Determination of the biaxial strain in the (11-20) plane required for a target minimum direct gap in Al2GaInS6 (R3)

Calculations at the LDA level with GPAW 26.7.0 were used to find the biaxial strain in the (11-20) plane for which the minimum direct gap of Al2GaInS6 (R3) equals 1.75 eV to within 0.04 eV. The available settings are restricted to 0, +1.2, +2.4 and +3.6 %.

A value of 1.83 eV resulted from the initial run at 0 %. The first run sat at the edge of the available settings and exceeded the target. The search therefore moved inward to +1.2 %, where the result was 1.64 eV. Although the target of 1.75 eV is bracketed by the results for the neighbouring settings 0 % and +1.2 %, both deviate from it by more than the tolerance. The best agreement is found for 0 %, with 1.83 eV. By linear interpolation, the target would be reached at roughly +0.5 %.